### Finding the strain along [0001] under uniaxial stress that gives SiGe6Sn (P3m1) a wanted density

Here we search for the strain along [0001] under uniaxial stress that gives SiGe6Sn (P3m1) a density of 4.980 g/cm³, within 0.007 g/cm³, using PBEsol in Quantum ESPRESSO 7.5. Only the settings -1.5, 0, +1.5 and +3 % are available for runs.

At 0 %, the first result is 5.082 g/cm³. The current value is too high. Since stretching a crystal usually lowers its density, we choose +1.5 %, and the result is 5.032 g/cm³.

Draw a straight line through the last two results: it hits the target near +3.1 %. The nearest setting we can use is +3 %, and it gives 4.980 g/cm³. That is close enough to the target of 4.980 g/cm³, and we are done after three runs.